Aim: among 13 films that contain tungsten, find one with a density of states near the Fermi level of 0.72 states/eV per atom, within 0.03 states/eV per atom. Candidates are calculated one by one with PBE in Quantum ESPRESSO.

The table lists the mean nearest-neighbour distance of each candidate, as known from earlier calculations.

\begin{tabular}{lrrr}
\hline
candidate & crystal structure & film & mean nearest-neighbour distance (Å) \\
\hline
NbW2Mo2(010) & Cm & 9.0 Å & 2.6788 \\
TiW(010) & Cmmm & 6.8 Å & 2.6995 \\
NbW2Mo3(010) & Amm2 & 4.5 Å & 2.6099 \\
PtW(001) & Pmma & 10.0 Å & 2.7281 \\
GaW4S8(001) & F-43m & 4.9 Å & 2.3450 \\
HfWMoSi2Ge(100) & – & 8 Å, Hf at the surface & 2.6501 \\
WP(100) & Pnma & 8.6 Å & 2.4505 \\
ReWB(110) & Fmmm & 4.0 Å & 2.2677 \\
VWMoSi2Ge(100) & – & 8 Å, V at the surface & 2.5957 \\
WMo(110) & CsCl type & 4.5 Å & 2.5833 \\
Ta4WC5(100) & I4/m & 14.1 Å & 2.1296 \\
WSi2(110) & I4/mmm & 6.9 Å & 2.5400 \\
TiWN2(10-10) & P-3m1 & 9.9 Å & 2.0549 \\
\hline
\end{tabular}

Earlier results for films that contain tungsten show that a larger mean nearest-neighbour distance mostly goes with a higher density of states near the Fermi level, which guides the choice.

1. First candidate: ReWB(110), with a density of states near the Fermi level of 0.56 states/eV per atom.
2. To go up, the next choice is GaW4S8(001), whose mean nearest-neighbour distance of 2.3450 Å is larger. It gives 0.40 states/eV per atom.
3. The result for GaW4S8(001) moved away from the target, against the rule of thumb, so mean nearest-neighbour distance is not all that counts. The search goes on. Since the result falls short of the target, the next candidate is chosen with a larger mean nearest-neighbour distance. This is WSi2(110), with a mean nearest-neighbour distance of 2.5400 Å, and its calculation yields 0.72 states/eV per atom.

That matches the target of 0.72 states/eV per atom, so this is the crystal sought, found after three runs.